This search concerns 11 crystals that contain tungsten, of which one with a density of states near the Fermi level within 0.01 states/eV per atom of 0.37 states/eV per atom is to be found. Each candidate is evaluated separately in SIESTA with optB88-vdW. The crystal structures used here had previously been relaxed with PBE+D3(BJ).

The table below lists the candidates together with their mean atomic mass, which is available beforehand.

```
candidate         mean atomic mass (u)
VWS4 (P-6m2)                     60.50
NbWSe4 (Cm)                      98.77
ReWTe2Se2 (P3m1)                130.53
NbWTe2Se2 (P3m1)                114.98
VWSe2S2 (P-6m2)                  76.14
NbWSe2S2 (P3m1)                  83.13
TaWSe2S2 (P-6m2)                 97.81
TaWSe2S2 (P3m1)                  97.81
VWSeS3 (P3m1)                    68.32
NbWSeS3 (P3m1)                   75.32
ReWSe4 (P-6m2)                  114.32
```

Among crystals that contain tungsten, a higher mean atomic mass has mostly been found together with a higher density of states near the Fermi level in earlier results, and the search is guided accordingly. A first calculation for NbWSe4 gave a density of states near the Fermi level of 0.52 states/eV per atom. To bring the value down, the search moved to a lower mean atomic mass: VWSeS3, with 68.32 u, gave 0.39 states/eV per atom. A linear estimate from the last two points places the target near a mean atomic mass of 63.64 u. The closest remaining candidate is VWS4, at 60.50 u, which yielded 0.38 states/eV per atom. With this result inside the tolerance, the search among the crystals was concluded after three runs.